### Dependence of the net spin moment per atom of CoRh (P3m1) on biaxial strain in the (0001) plane

A series of rSCAN calculations with VASP was used to identify the biaxial strain in the (0001) plane at which the net spin moment per atom of CoRh (P3m1) comes to 1.19 μB, within 0.01 μB. The structures entering these calculations had been optimized with PBEsol. Calculations are available only at the following settings: -2.4, -1.2, 0, +1.2 and +2.4 %.

The first run, at 0 %, gives 1.23 μB.

This is too high, and since the direction of change is not yet known, a second run was made at −1.2 %. It gives 1.16 μB. Although the target of 1.19 μB is bracketed by the results at the adjacent settings −1.2 % and 0 %, neither result lies within the tolerance. Of the two, −1.2 % comes closest, giving 1.16 μB. Interpolating linearly between them places the target near −0.7 %.